The question is which of 8 crystals that contain phosphorus has a minimum direct gap of 1.196 eV, to within 0.040 eV. To answer it, we calculate the minimum direct gap candidate by candidate, using PBE in CP2K. A different method, r2SCAN, was used earlier to relax the crystal structures.

For every candidate, the mean atomic mass is known in advance:

\begin{tabular}{lrr}
\hline
candidate & structure & mean atomic mass (u) \\
\hline
AlPO4 & P3\_121 & 20.33 \\
KNiPS4 & P4\_2/mnm & 36.71 \\
AlB2PN2 & P3m1 & 17.93 \\
Y2Mg3P4 & P-43m & 41.62 \\
Al2InAs2P & I-4m2 & 58.27 \\
Ag3PS4 & Pmn2\_1 & 60.35 \\
GaB2PN2 & P3m1 & 25.06 \\
InP & R-3m & 72.90 \\
\hline
\end{tabular}

To choose well, we use what earlier results show for crystals that contain phosphorus, namely that a higher mean atomic mass mostly comes with a smaller minimum direct gap.

For Y2Mg3P4, the first one we try, the minimum direct gap is 1.834 eV.

Since the result is too high, the next candidate should have a higher mean atomic mass. We take Ag3PS4 (60.35 u) and get 1.171 eV.

This crystal meets the target of 1.196 eV, so no more candidates need to be checked. In total the search took two runs.